Search over share of Si replaced by Bi for a target lattice parameter a in Ti3PdSi4 (Pm)

This section determines the share of Si replaced by Bi at which Ti3PdSi4 (Pm) has a lattice parameter a of 5.3583 Å, within 0.0200 Å, using optB88-vdW in CP2K 2026.2. Only the following settings are available for the runs: 0, 6.25, 12.5 and 25 %.

The first run, at 6.25 %, gives 5.1190 Å.

With the value below the target and only one run so far, a second run at 0 % is needed. It yields 5.0121 Å.

According to a straight line through the last two runs, about 20.2 % should meet the target. The run at 25 %, the closest setting, gives 5.3578 Å.

With this, the search is complete after three runs.

The table below gives every run in the order of execution.

```
share replaced (%)   a (Å)
6.25                5.1190
0                   5.0121
25                  5.3578
```